The question is at which biaxial strain in the (010) plane the mean nearest-neighbour distance of CoNi3Si4 (Pm) comes to 2.288 Å, within 0.002 Å. The runs use PBE in VASP. Only the settings 0, +1.5, +3 and +4.5 % can be computed.

First run at 0 %. Result: 2.280 Å.

The value is too low. We know that stretching a crystal usually moves its atoms apart. So we move to +1.5 %. The result is 2.288 Å.

The result is close enough to the target. No further run is needed.